This search asks which of 9 hafnium-doped crystals that contain nitrogen reaches a change in volume per atom of 0.31 %, within 0.05 %. The change in volume per atom is computed for a single candidate at each step, with MACE-MPA-0 in MACE. The table below lists the distance to the site's neighbours for every candidate, taken from earlier calculations.

| candidate | crystal structure | defect | mean distance to neighbours (Å) |
|---|---|---|---|
| YScIn2N4 | Pmmm | Hf-doped, cell of 32 atoms | 2.27 |
| Sc2InN3 | Immm | Hf-doped, cell of 30 atoms | 2.23 |
| ZrTiTaN3 | P3m1 | Hf-doped, cell of 24 atoms | 2.21 |
| NbN | NiAs type | Hf-doped, cell of 36 atoms | 2.22 |
| ZrTi2N3 | P-3m1 | Hf-doped, cell of 24 atoms | 2.23 |
| TiNb2N3 | Cmcm | Hf-doped, cell of 24 atoms | 2.22 |
| ZrTiCN | R3m | Hf-doped, cell of 28 atoms | 2.27 |
| ScAl3N4 | Cm | Hf-doped, cell of 32 atoms | 2.04 |
| NbMoCN | P3m1 | Hf-doped, cell of 36 atoms | 2.26 |

We let earlier results for hafnium-doped crystals that contain nitrogen guide the choice. In those, the ones with a larger distance to the site's neighbours mostly have a smaller change in volume per atom.

First up is Hf-doped ZrTiCN. Its change in volume per atom is -0.33 %. Since the result is below the target, we pick a crystal with a smaller distance to the site's neighbours, namely Hf-doped NbN (2.22 Å). It gives 0.31 %. That lies close enough to 0.31 %, so this is the crystal the search was meant to find.